Which share of S replaced by Se gives CuCSN (R3m) a band gap of 3.83 eV, within 0.03 eV? Runs with HISS+SOC in the unnamed plane-wave code are carried out until this is settled. The geometries entering these calculations come from an earlier relaxation with HSE06. Each run must use one of the following settings: 0, 25, 50, 75 and 100 %.

We begin at 100 % and obtain 3.48 eV. An extreme setting was tried first. Its result falls short of the target, which leaves settings on one side only. Next: 50 %, with 3.74 eV. According to a straight line through the last two points, the target lies at roughly 33 %. At 25 %, the nearest available setting, the value is 3.89 eV. Since 25 % and 50 % are neighbouring settings whose results bracket the target of 3.83 eV, and neither result is within the tolerance, no available setting satisfies the condition. The nearest result is 3.89 eV, obtained with 25 %. By linear interpolation the target corresponds to about 35 %.

All of the runs discussed so far are collected in the following table, in the order of execution.

```
share replaced (%)  band gap (eV)
100                          3.48
50                           3.74
25                           3.89
```